Which of 11 films that contain zirconium has a density of states near the Fermi level of 1.230 states/eV per atom, within 0.020 states/eV per atom, was determined by calculating the density of states near the Fermi level of the candidates one by one with PBE in Quantum ESPRESSO.

The following table lists the candidates together with their mean nearest-neighbour distance, taken from earlier calculations.

```
candidate        crystal structure                    film  mean nearest-neighbour distance (Å)
ZrPtSi2(100)                Pmn2_1                   8.2 Å                               2.5455
ZrHf3(11-20)                 P-6m2                   4.8 Å                               2.9822
ZrAl2(10-10)              P6_3/mmc                  13.7 Å                               2.7576
ZrSi2(001)                    Cmcm                   9.2 Å                               2.5393
ZrHf3N4(11-20)                R-3m                   6.4 Å                               2.1693
Zr2HfCN2(110)                 I4mm                   9.2 Å                               2.2058
ZrHf2CN2(10-10)              P-3m1                   5.6 Å                               2.0749
ZrTe(100)                     Pnma                  14.8 Å                               2.9145
ZrTiC2(001)                      –  9 Å, Zr at the surface                               2.1526
ZrHf4N5(010)                  Immm                   4.5 Å                               2.2350
Zr2TiC3(001)                  Immm                   4.9 Å                               2.2134
```

Earlier results for films that contain zirconium show that those with a larger mean nearest-neighbour distance mostly have a higher density of states near the Fermi level. This trend was used to guide the choice of candidates. A value of 0.452 states/eV per atom was obtained for the first candidate, Zr2TiC3(001). A crystal with a larger mean nearest-neighbour distance was required, since the result was too low. For ZrHf3(11-20), with 2.9822 Å, the calculation yielded 1.240 states/eV per atom. Agreement within the tolerance was thereby obtained, and the search among the crystals was ended after two runs.